The target is a band gap of 1.007 eV for CaZn2As2 (P-3m1), within 0.003 eV. The setting to vary is the biaxial strain in the (0001) plane. Each run uses r2SCAN in VASP. The geometries used here were relaxed with another method, PBEsol. We can run the calculation at -3, -2, -1 and 0 % only.

At -3 %, the first run gives 1.022 eV.

The first value was too high, and it came from an end setting. Only one direction is open. The next run uses -2 % and gives 1.015 eV.

From the last two runs, a straight line puts the target at about -0.9 %. The nearest setting is -1 %. There we get 1.001 eV.

No setting meets the target. The settings -2 % and -1 % are neighbours, and 1.007 eV lies between their results. Neither is close enough. The nearest is -1 %, which gives 1.001 eV. Linear interpolation puts the target at about -1.4 %.